To find which of 13 crystals with the half-Heusler structure has a band gap of 2.28 eV within 0.10 eV, calculations with HSE06@PBE in GPAW 26.7.0 were carried out candidate by candidate. The structures used had been relaxed beforehand with PBE. The mean atomic mass of each candidate is already known and is listed below.

| candidate | mean atomic mass (u) |
|---|---|
| CaMgGe | 45.7 |
| CaHF | 20.0 |
| CdHF | 44.1 |
| LiZnAs | 49.1 |
| LiZnP | 34.4 |
| LiMgAs | 35.4 |
| LiMgN | 15.1 |
| HfPtSi | 133.9 |
| NaLiS | 20.7 |
| ZrPtSi | 104.8 |
| LiCdP | 50.1 |
| ZnHF | 28.5 |
| NaBeAs | 35.6 |

Among crystals with the half-Heusler structure, a higher mean atomic mass has been found in earlier results to go mostly with a smaller band gap, and the choice of candidates was guided accordingly.

First, CaHF was calculated, yielding a band gap of 6.21 eV.

Too high a result led to the choice of a crystal with a higher mean atomic mass, namely ZrPtSi (104.8 u), which yielded 1.53 eV.

A crystal with a lower mean atomic mass was needed after this low value, and LiZnAs, at 49.1 u, was calculated, giving 1.31 eV.

Against the rule of thumb, LiZnAs led away from the target. The mean atomic mass is thus not the sole factor, and further candidates were considered. A crystal with a lower mean atomic mass was needed after this low value, and ZnHF, at 28.5 u, was calculated, giving 3.29 eV.

The two most recent results, joined by a straight line, point to a mean atomic mass of roughly 39.0 u. NaBeAs, with 35.6 u, is the nearest remaining candidate, and its calculation gave 2.29 eV.

The search was accordingly concluded, this crystal being the one that was looked for.